At which biaxial strain in the (001) plane does the strain normal to the plane of AlCuTe2 (I-42d) come to 3.646 %, within 0.400 %? We answer this with calculations using PET-OMAD-S in UPET. We restrict the calculations to the settings -3, -1.5, +1.5 and +3 %, since the setup admits no others.

At -1.5 %, the first calculation yields 1.875 %. So far the value is too low. We know that a crystal that is stretched in a plane usually gets thinner across it. The next run therefore uses -3 % and returns 3.623 %. The value falls within the tolerance. We stop the search.